This entry searches 10 crystals of space group Immm that contain carbon for a density of states near the Fermi level of 0.20 states/eV per atom. A deviation of 0.01 states/eV per atom is accepted. Each candidate is calculated in turn with LAK in VASP 6.6.1. These calculations start from structures relaxed with PBEsol. The mean atomic mass of each candidate is already known. The table lists it.

```
candidate	mean atomic mass (u)
Nb3V2CN4	44.86
TaNb2CN2	67.80
Hf2TaC3	95.66
ZrHf2C3	80.71
Ti2Nb3CN4	44.25
Zr2Nb3CN4	52.92
Hf2TiC3	73.48
Ta3NiC4	81.20
Sc3NiC4	30.20
Hf2Nb3CN4	70.37
```

For crystals of space group Immm that contain carbon, the mean atomic mass and the density of states near the Fermi level tend to move in opposite directions. A higher mean atomic mass usually means a lower density of states near the Fermi level. The search uses this pattern. The calculation for Zr2Nb3CN4 comes first. Its density of states near the Fermi level is 0.39 states/eV per atom. The value is too high. The search moves to a higher mean atomic mass. For Ta3NiC4, with 81.20 u, the result is 0.37 states/eV per atom. This is above the target. The next candidate should have a higher mean atomic mass. The choice is Hf2TaC3 (95.66 u), which gives 0.19 states/eV per atom. The crystal matches the target within the tolerance. No further candidates are needed.